**Which pressure gives the wanted density for ZrTiO4 (P-4m2)**

Target: a density of 5.352 g/cm³ for ZrTiO4 (P-4m2), within 0.009 g/cm³. The setting to vary is the pressure. All runs use PET-MAD-S 1.6 in UPET. Settings are fixed in advance. They are 0, 2, 4 and 6 GPa, and runs are possible at these only.

First run: at 0 GPa, the value is 5.295 g/cm³.

So far the result is too low. Since pressure raises the density, the search moves to 2 GPa. That run gives 5.356 g/cm³. This is within the tolerance. The search ends.